The effective hole mass of Cd2As3I (C2/c) is to be brought to 0.578 mₑ, within 0.005 mₑ, by adjusting the biaxial strain in the (010) plane. All runs use r2SCAN in VASP. Results can be obtained at -1, 0, +1 and +2 %. Intermediate or additional settings are not available.

A first calculation is made at +2 %, with the result 0.607 mₑ. An extreme setting was used for the first run, and the resulting value exceeded the target. The remaining settings all lie on one side of it. Of these, +1 % came next and gave 0.575 mₑ. The value is sufficiently close to the target of 0.578 mₑ, and the search is complete after two runs.